**Finding a crystal with a wanted electron affinity among films with (110) faces**

In this example, the question is which of 12 films with (110) faces has an electron affinity of 1.150 eV, within 0.100 eV. We calculate the electron affinity for one candidate at a time, using LDA in GPAW 26.7.0. Here is the mean nearest-neighbour distance of every candidate, taken from earlier calculations:

| candidate | crystal structure | film | mean nearest-neighbour distance (Å) |
|---|---|---|---|
| SnPb2TeSe2(110) | I4/mmm | 9.2 Å | 2.946 |
| SrF2(110) | fluorite | 12.0 Å | 2.408 |
| CaO(110) | rock salt | 13.3 Å | 2.279 |
| CuPN2(110) | I-42d | 4.6 Å | 1.662 |
| Cu3AgO2(110) | Cmce | 8.7 Å | 1.882 |
| BaS(110) | rock salt | 17.8 Å | 3.060 |
| CsCl(110) | CsCl type | 11.2 Å | 3.401 |
| ZnTe(110) | zinc blende | 10.6 Å | 2.554 |
| B5P3N2(110) | – | 8 Å, N at the surface | 1.729 |
| InAlN2(110) | I-42d | 4.9 Å | 1.873 |
| BeSe(110) | zinc blende | 7.2 Å | 2.153 |
| ZnGeAs2(110) | I-42d | 4.0 Å | 2.346 |

Among films with (110) faces, those with a larger mean nearest-neighbour distance have mostly shown a smaller electron affinity in earlier results. That rule guides the choice here.

As a first try, InAlN2(110) gives 4.569 eV.

That is too high, so next is a crystal with a larger mean nearest-neighbour distance: BaS(110), at 3.060 Å. It gives 2.512 eV.

Because the result is too high, we choose CsCl(110), whose mean nearest-neighbour distance of 3.401 Å is larger. Its result is 1.127 eV.

This is the crystal we were looking for, so the search is finished.